At which pressure does the mean nearest-neighbour distance of SiGe7 (Cm) reach 2.4054 Å, within 0.0020 Å? Calculations with PET-OMAD-S in UPET answer this. Only the settings 0, 1, 2 and 4 GPa are available for a run, and the search stays within them.

The first run, at 4 GPa, gives 2.3842 Å. The current result is too low. Since pressure usually brings the atoms closer together, the next run moves to 2 GPa, which gives 2.4043 Å. This meets the target: at 2 GPa, the value is 2.4043 Å. In total, the search needs two runs.